Among 12 point defects in crystals that contain sulfur, we look for one with a change in volume per atom of −2.300 %, within 0.200 %. Each candidate is calculated in turn with rev-vdW-DF2 in VASP 6.6.1.

The candidates and their distances to the site's neighbours, as found in earlier calculations, are these:

```
candidate   crystal structure                      defect  mean distance to neighbours (Å)
NbW2SnS8                P-6m2  Te-doped, cell of 36 atoms                            2.799
Zn3In2S6                 P3m1  Cu-doped, cell of 33 atoms                            2.307
ZrSnSe2S2                P3m1  Fe-doped, cell of 36 atoms                            2.326
Ga2SeS                    R3m  As-doped, cell of 32 atoms                            2.422
Mo2Te2SeS                P3m1  Bi-doped, cell of 24 atoms                            3.108
TaMoS4                  P-6m2  Cl-doped, cell of 24 atoms                            2.497
Se5S                       P1                      10% Sb                            2.712
GeSb2Te2S2                R3m  Mg-doped, cell of 28 atoms                            2.819
TiPtSe2S2               P-3m1  Sc-doped, cell of 24 atoms                            2.570
W4TeSe3S4                  Pm                      25% Cr                            2.399
W2Mo2Te3S5               P3m1  As-doped, cell of 36 atoms                            2.585
W4Te5S3                    Pm                      25% Ta                            2.760
```

Within point defects in crystals that contain sulfur, earlier results link a larger distance to the site's neighbours to a larger change in volume per atom in most cases. This points the search to the next candidate. The calculation for Fe-doped ZrSnSe2S2, the first candidate, gives −3.268 %. Since the value falls short of the target, As-doped Ga2SeS follows, with a larger distance to the site's neighbours of 2.422 Å. It yields −0.254 %. The last two results, joined by a straight line, reach the target at a distance to the site's neighbours of about 2.357 Å. Next comes W4TeSe3S4 with 25% Cr, the closest left at 2.399 Å, which gives −2.333 %. The search stops here, since this crystal meets the requirement. It took three runs.